Ge (Ia-3): the pressure needed for a wanted shortest interatomic distance

I search for the pressure that brings the shortest interatomic distance of Ge (Ia-3) to 2.438 Å ± 0.001 Å, calculating with PBEsol in the unnamed code. Runs are available at 0, 1.5, 3 and 5 GPa and at no other settings.

The first run, at 0 GPa, gives 2.454 Å. The value so far is too high. Since pressure usually brings the atoms closer together, I moved to 1.5 GPa, which gives 2.445 Å. From a straight line through the last two points, the target lies at roughly 2.7 GPa. I use 3 GPa and get 2.438 Å. This meets the target within the tolerance, which ends the search after three runs.